Our aim is a crystal with a longitudinal speed of sound of 4.62 km/s, within 0.20 km/s, among 13 crystals of space group P6/mmm. We calculate candidates one after the other with PET-OMat-S in UPET 0.3.1. We already know the mean atomic mass of all candidates, as the following table shows.

```
candidate    mean atomic mass (u)
Ti                             48
LuCo3P2                        69
NbB2                           38
TaFe6Si6                       53
VB2                            24
Li2Ag                          41
TaB2                           68
YMn2Al3                        47
LuCo5                          78
CaMnCo10                       57
YbPt5                         191
LaYAl4Rh6                      79
HfMn6Ge2Sn4                    87
```

The search relies on earlier results for crystals of space group P6/mmm, in which a higher mean atomic mass mostly comes with a lower longitudinal speed of sound. Our first calculation, for NbB2, yields a longitudinal speed of sound of 8.87 km/s. We are above the target and move to a higher mean atomic mass: HfMn6Ge2Sn4, at 87 u, yields 4.72 km/s. The result identifies this crystal as the one sought, which completes the search.